Selecting among crystals of two elements by transverse speed of sound

The task is to find which of 15 crystals of two elements has a transverse speed of sound of 3.06 km/s, within 0.08 km/s. The transverse speed of sound is computed with PET-OMAD-S in UPET, one candidate at a time.

The table below gives the known mean atomic mass of each candidate.

| candidate | structure | mean atomic mass (u) |
|---|---|---|
| Ge2B13 | R-3m | 19 |
| AlRh | NiAs type | 65 |
| NbMo | P4/mmm | 94 |
| Ba2Sb | I4/mmm | 132 |
| Sc3In | Cu3Au type | 62 |
| Ge7C | C2/m | 65 |
| Ge7Sn | Pmn2_1 | 78 |
| Ta5Nb | P2/m | 166 |
| Rb2Te | antifluorite | 100 |
| SrAl2 | cubic Laves | 47 |
| CuIr | R-3m | 128 |
| Ni3S2 | R32 | 48 |
| IrSn2 | fluorite | 143 |
| Nb7Au | Im-3m | 106 |
| NiRh3 | P-6m2 | 92 |

Earlier results for crystals of two elements show that those with a higher mean atomic mass mostly have a lower transverse speed of sound. We use this to guide the choice of the next candidate.

1. The first candidate is Ta5Nb, and its transverse speed of sound comes out at 1.30 km/s.
2. Too low. We move to a crystal with a lower mean atomic mass, namely NiRh3 (92 u), which gives 3.10 km/s.

This crystal falls within the tolerance of the target, so the search ends with it.